Search over strain along [001] under uniaxial stress for a chosen density of Sc2GeTe3Se (Imm2)

At which strain along [001] under uniaxial stress does the density of Sc2GeTe3Se (Imm2) come to 5.61 g/cm³, within 0.01 g/cm³? The search answers this with PBEsol calculations in Quantum ESPRESSO. Calculations are available only at -0.75, 0, +0.75 and +1.5 %.

A first calculation at 0 % yields 5.58 g/cm³. A result that is too low calls for a change of setting. The change is chosen because stretching a crystal usually lowers its density. -0.75 % is taken next. It yields 5.61 g/cm³. The result matches the target of 5.61 g/cm³ within the tolerance. No further run is needed.